Which of 11 crystals of space group P-43m has an effective hole mass of 0.12 mₑ, within 0.02 mₑ, was determined by calculating the effective hole mass of the candidates one by one with LDA in VASP. The band gap of each candidate, as known from earlier calculations, is listed in the following table.

```
candidate   band gap (eV)
SiSn3C4               1.7
NaLiZn3Te4            1.0
AlGa3P4               1.4
Na2Mg3Te4             2.1
Hf3SnO8               4.0
Na2Zn3Te4             1.0
Zn4Te3Se              1.0
Na5Li3Te4             2.4
Mg3Zn3P4              0.7
GaAl3As4              1.1
Ga4SbP3               0.3
```

Among crystals of space group P-43m, a larger band gap has been found in earlier results to go mostly with a larger effective hole mass, and the selection was guided accordingly. The calculation for NaLiZn3Te4, chosen as the first candidate, yielded 0.24 mₑ. Since the value exceeded the target, Mg3Zn3P4, with a smaller band gap of 0.7 eV, was calculated next, yielding 0.25 mₑ. The value for Mg3Zn3P4 runs against the assumed trend and lies further from the target, which shows that more than the band gap is involved. Further candidates were considered. As the value was too high, Ga4SbP3 was taken next because of its smaller band gap of 0.3 eV. A value of 0.13 mₑ was obtained. This crystal is therefore the one that was sought, and the search was ended.